For MgZnCd2O4 (Cmc2_1), we vary the biaxial strain in the (010) plane until the density matches 5.572 g/cm³ to within 0.008 g/cm³, calculated with CHGNet 0.3.0 in the chgnet package. No setting other than -3.6, -2.4, -1.2 and 0 % can be sampled.

Starting from 0 %, the calculation gives 5.412 g/cm³. -1.2 % is chosen next because the value is too low and stretching a crystal usually lowers its density. This run gives 5.465 g/cm³. Drawing a straight line through the last two results points to about -3.6 %. The run at -3.6 %, closest to this, gives 5.573 g/cm³. The search is complete after three runs, since this value matches the target within the tolerance.

The complete sequence of runs is given in the table below.

| strain (%) | density (g/cm³) |
|---|---|
| 0 | 5.412 |
| -1.2 | 5.465 |
| -3.6 | 5.573 |